The aim is to find, among 11 crystals of space group P-6 that contain phosphorus, one with a longitudinal speed of sound of 5.97 km/s ± 0.08 km/s. Candidates are calculated one by one with PET-OMat-S in UPET 0.3.1.

The table below gives the known mean atomic mass for each candidate.

```
candidate    mean atomic mass (u)
Ca3Ag3As2P                   69.4
Ca3Ag3SbP2                   69.7
Ca3Ag3AsP2                   64.5
Mn3Ru3AsP2                   67.2
Ca3Ag3BiP2                   79.4
Hf3Ru3BiP2                  123.3
Hf3Ru3BiAsP                 128.2
Mn3Pd3AsP2                   69.0
Ca3Ag3Sb2P                   79.8
Mn3Co3AsP2                   53.2
Mg5Co9P7                     41.4
```

Earlier data on crystals of space group P-6 that contain phosphorus show a trend. A higher mean atomic mass mostly comes with a lower longitudinal speed of sound. A first calculation on Mg5Co9P7 gives 6.58 km/s. Too high. Next is Ca3Ag3AsP2, whose mean atomic mass is higher at 64.5 u. The result is 4.71 km/s. A linear estimate from the last two results gives a mean atomic mass of about 48.9 u. The closest remaining candidate is Mn3Co3AsP2 (53.2 u), which gives 6.02 km/s. This is the crystal sought. The search ends after three runs.